For NbCoCu (Imma), I searched for the biaxial strain in the (001) plane that sets its volume per atom to 12.945 Å³, within 0.020 Å³, using PBEsol in the unnamed plane-wave code. Only the following settings could be computed: -1.6, -0.8, 0, +0.8 and +1.6 %.

I began with 0 %, which gives 12.754 Å³. So far the value was too low. It is well established that stretching a crystal usually gives it more volume, so the next setting to try was +0.8 %, and it gave 12.851 Å³. Drawing a straight line through the last two results, I expect the target near +1.58 %. I ran the closest available setting, +1.6 %, and got 12.947 Å³. That is close enough to the target of 12.945 Å³, so the search ends after three runs.